The task is to find the biaxial strain in the (0001) plane at which the volume per atom of GaIn3Se2S2 (P3m1) reaches 26.496 Å³, within 0.070 Å³. PET-OMat-S+D3(BJ) calculations in UPET 0.3.1 provide the answer. We can run calculations only at -3, -2, -1 and 0 %.

The search begins at 0 %, which gives 26.666 Å³. The current result is too high, and stretching a crystal usually gives it more volume. The search therefore tries -1 % next and obtains 26.308 Å³. The available settings do not include one that hits the target. Settings -1 % and 0 % are adjacent and their results enclose 26.496 Å³, but both miss the tolerance. Setting 0 % gives the closer value, 26.666 Å³. A straight line through the two results crosses the target at about -0.5 %.